This section describes how I searched for the share of As replaced by P at which the longitudinal speed of sound of AlGaIn2As4 (Cm) equals 5.588 km/s within 0.050 km/s, with calculations at the PBEsol level in the unnamed code. Only 0, 25, 75 and 100 % can be used as settings.

At 0 %, the first calculation yields 4.554 km/s. The value from the first run, taken at an end of the range, was too low. The settings left to try all lie on the same side of it. Of these, 75 % is next, with a result of 5.283 km/s.

Since the last step did not go far enough, I moved on to 100 % and obtained 5.579 km/s. This is within the tolerance of the target, so I stopped the search here.